**Matching a target Young's modulus among crystals that contain aluminium**

Among 15 crystals that contain aluminium, a crystal with a Young's modulus of 57.2 GPa, within 10.0 GPa, was sought. Candidates were calculated one after another with PET-MAD-S 1.6 in UPET 0.3.1. The following table gives the volume per atom of the candidates, as found in earlier calculations.

```
candidate           volume per atom (Å³)
Al6In2As5N3 (Pm)                   18.31
Al2CoRu (Heusler)                  12.33
Al3AsP2 (Cm)                       21.30
LiTaAlP3 (Ama2)                    20.00
AlGa2InSb2As2 (Pm)                 27.22
AlP (rock salt)                    16.17
Al3SbP2 (P3m1)                     23.27
AlCo (CsCl type)                   11.22
Al2InB3N6 (P31m)                    8.90
Al2In4As3N3 (Cm)                   19.29
Lu2ScAl9 (P-3m1)                   17.98
Al3Ga2SbAs4 (R3m)                  24.02
TiAlWC (R3m)                       13.42
AlGaIn4Sb6 (P3m1)                  33.03
Zn2AlAgS4 (I-42m)                  20.41
```

In earlier results for crystals that contain aluminium, those with a larger volume per atom had mostly shown a lower Young's modulus. The candidates were selected on this basis.

The search started with Al6In2As5N3, for which the result was 125.1 GPa.

This was too high, so a crystal with a larger volume per atom came next: Al3SbP2, with 23.27 Å³. It gave 92.9 GPa.

From the last two results, a straight line gave a volume per atom of roughly 28.77 Å³ for the target. AlGa2InSb2As2, with 27.22 Å³, was nearest among those left and gave 77.0 GPa.

A linear estimate through the last two results suggested a volume per atom near 32.14 Å³. The nearest remaining candidate, AlGaIn4Sb6 at 33.03 Å³, yielded 57.9 GPa.

With this result, the crystal that had been sought was found after four runs.